# Searching among crystals that contain germanium for a given band gap

We are given 13 crystals that contain germanium and wish to find one whose band gap lies within 0.200 eV of 0.894 eV. The band gap is computed for a single candidate at a time, with TPSS in VASP. Before these calculations were made, each structure was relaxed using LDA.

The mean atomic mass of each candidate is already known and is given in the table below.

| candidate | mean atomic mass (u) |
|---|---|
| GeC (R-3m) | 42 |
| Si14GeSn (P-42m) | 37 |
| SiGeSnO6 (P2) | 35 |
| ZrGe3O8 (P2/m) | 36 |
| HfSiGeO6 (P2) | 42 |
| GePb5C4 (R3m) | 116 |
| GePb2C (Pmn2_1) | 125 |
| Cd4GeTe2S3 (I4mm) | 87 |
| ZrSiGeO6 (P2) | 32 |
| SiGeO4 (I4_1md) | 27 |
| In2SiGeO7 (Cm) | 40 |
| Ge3Sn3N8 (Pm) | 49 |
| WSiGeO6 (P2) | 42 |

We are guided by earlier results for crystals that contain germanium: within this group, a higher mean atomic mass mostly goes with a smaller band gap. Starting with ZrGe3O8, the calculation gives 1.714 eV. That is too high, so we turn to a crystal with a higher mean atomic mass: Ge3Sn3N8, whose mean atomic mass is 49 u. It gives 0.951 eV. This crystal is therefore the one we wanted, found after two runs.